The aim was to find the strain along the line at right angles to a shortest lattice vector under uniaxial stress for which TaSnS4 (single layer) has a mean nearest-neighbour distance of 2.4831 Å, to a tolerance of 0.0004 Å. Calculations were carried out with PBEsol in GPAW 26.7.0. Runs are available at -1.5, -0.75, 0, +0.75 and +1.5 % and at no other settings.

The first calculation, at −1.5 %, gave 2.4744 Å.

It is known that stretching a crystal usually moves its atoms apart. With the current value too low, the search moved to −0.75 %, where the result was 2.4765 Å.

A straight line through the last two points reaches the target at about +1.61 %. The nearest available setting is +1.5 %, which gave 2.4831 Å.

The result is within the tolerance, and no further runs were needed. In total the search took three runs.